There are 10 crystals that contain tin to choose from. We want one with a phonon-limited electron mobility at 300 K of 200.8 cm²/(V s), give or take 10.0 cm²/(V s). Each candidate is calculated in turn with r2SCAN in VASP 6.6.1. Mobilities combine HSE06 bands (VASP) with GGA electron–phonon couplings (Quantum ESPRESSO).

The effective electron mass of every candidate is already known from earlier calculations. Here they are.

```json
[
  {"candidate": "SnO2 (rutile)", "electron mass (mₑ)": 0.21},
  {"candidate": "HfSnO4 (Cmmm)", "electron mass (mₑ)": 0.36},
  {"candidate": "MgSnPbS3 (P3m1)", "electron mass (mₑ)": 0.31},
  {"candidate": "HfSnO3 (R3m)", "electron mass (mₑ)": 0.39},
  {"candidate": "TaIrSn (half-Heusler)", "electron mass (mₑ)": 0.29},
  {"candidate": "SnS (Pnma)", "electron mass (mₑ)": 0.28},
  {"candidate": "BaSrSn (half-Heusler)", "electron mass (mₑ)": 0.96},
  {"candidate": "HfSnS4 (I-4)", "electron mass (mₑ)": 0.61},
  {"candidate": "TiSnS4 (I-4)", "electron mass (mₑ)": 0.68},
  {"candidate": "MgCdSnS3 (P3m1)", "electron mass (mₑ)": 0.29}
]
```

Among crystals that contain tin, a larger effective electron mass mostly goes with a lower phonon-limited electron mobility at 300 K, according to earlier results. The search uses this to pick the next candidate. The search begins with MgSnPbS3. The calculation gives 79.0 cm²/(V s). That is too low. So the next crystal should have a smaller effective electron mass. We pick SnO2, with 0.21 mₑ. It gives 375.6 cm²/(V s). Fitting a straight line to the last two results gives an effective electron mass of about 0.27 mₑ. So SnS is next, at 0.28 mₑ. Its result is 207.1 cm²/(V s). The result is within the tolerance of the target value. This crystal is the answer.